## Finding the biaxial strain in the (001) plane that gives CaSn3 (Cu3Au type) a target in-plane stress

We look for the biaxial strain in the (001) plane that brings the in-plane stress of CaSn3 (Cu3Au type) to -0.87 GPa, with a tolerance of 0.08 GPa. Each run uses MACE-MPA-0 in MACE. For this task, you pick your runs from -1.5, -0.75, +0.75 and +1.5 % and from nothing else.

Run one uses +1.5 % and returns 0.76 GPa. So far the result is too high. We know that more stretching needs more tensile stress. This tells us which side to search, and the next run uses -0.75 %, which gives -0.42 GPa. A straight line through the two latest points meets the target at roughly -1.61 %. At -1.5 %, the nearest setting, the result is -0.88 GPa. The value is within the tolerance, and the search ends after three runs.